The goal is a density of 7.015 g/cm³ for CdAuP3 (C2/m), within 0.010 g/cm³, by adjusting the biaxial strain in the (010) plane. The runs below were done with PBEsol in GPAW 26.7.0. The set of settings is fixed at -3, -2, -1 and 0 %, and runs outside that set are not possible.

Starting at -1 %, the calculation gives 6.836 g/cm³. Here it helps to recall that stretching a crystal usually lowers its density. The value is currently too low, so the next run uses -2 % and gives 6.923 g/cm³. Drawing a straight line through the last two points puts the target near -3.1 %. I used -3 %, the closest available setting, and got 7.010 g/cm³. That falls within the tolerance around the target, which ends the search.

For reference, the table below lists every run from above in the order they were run.

```
strain (%)  density (g/cm³)
-1                    6.836
-2                    6.923
-3                    7.010
```